The question is which biaxial strain in the (010) plane gives YTaO4 (P2_1) a band gap of 3.54 eV, to within 0.01 eV, and it is answered by r2SCAN calculations in VASP 6.6.1. The calculations use crystal structures that had already been relaxed with another method, PBE. Here the available settings are -1, -0.5, 0, +0.5 and +1 %, and results exist for no others.

The first run, at 0 %, gives 3.58 eV. This is too high, and with a single run it is not clear which way to go, so a second run is made at -0.5 %. It gives 3.55 eV. That is close enough to the target, and the search is complete after two runs.